A screen of crystals of space group P6/mmm for a target elastic constant C33

The search covers 11 crystals of space group P6/mmm. Its aim is an elastic constant C33 of 477 GPa, within 20 GPa. Each step is one calculation with PBEsol in VASP. The table below lists one value per candidate. That value is the formation energy, taken from earlier calculations.

| candidate | formation energy (eV/atom) |
|---|---|
| SrAl2 | -0.20 |
| In2Ni3Ag | 0.03 |
| NiSn | -0.28 |
| MgTi3B8 | -0.84 |
| WB2 | -0.13 |
| SrGa2 | -0.52 |
| CaPt5 | -0.50 |
| ScHf3B8 | -1.06 |
| Mg3ScB8 | -0.34 |
| Hf3NbB8 | -1.02 |
| Al2Mo | -0.13 |

This search draws on earlier results for crystals of space group P6/mmm. In those, the elastic constant C33 was mostly lower when the formation energy was higher. The next candidate is chosen accordingly. Candidate one is Al2Mo. The calculated value is 382 GPa. A result that is too low calls for a lower formation energy. The candidate Mg3ScB8 has -0.34 eV/atom. It yields 315 GPa. The step to Mg3ScB8 went the wrong way. The rule of thumb does not always hold. The formation energy is one factor among others. A result that is too low calls for a lower formation energy. The candidate MgTi3B8 has -0.84 eV/atom. It yields 437 GPa. The last two results, joined by a straight line, suggest a formation energy of about -1.00 eV/atom. Among those left, Hf3NbB8 (-1.02 eV/atom) is closest, and it gives 452 GPa. The result falls short. Next comes ScHf3B8, with a lower formation energy of -1.06 eV/atom. The calculation gives 470 GPa. This crystal is the one that was looked for.